# Finding the isotropic strain that gives AlAs (wurtzite) the wanted volume per atom

Here's the question: at which isotropic strain does the volume per atom of AlAs (wurtzite) reach 22.3 Å³, to within 0.2 Å³? We answer it with PBEsol calculations in the unnamed code. Our options for the calculation are -2.24, -1.5, -0.77, 0 and +3.41 %. Any answer has to be one of these.

We start at 0 % and get 22.8 Å³. So far the result is too high. We know that a stretched lattice has more volume per atom. That points us to -0.77 %, which comes out at 22.3 Å³. That is within the tolerance, so we stop.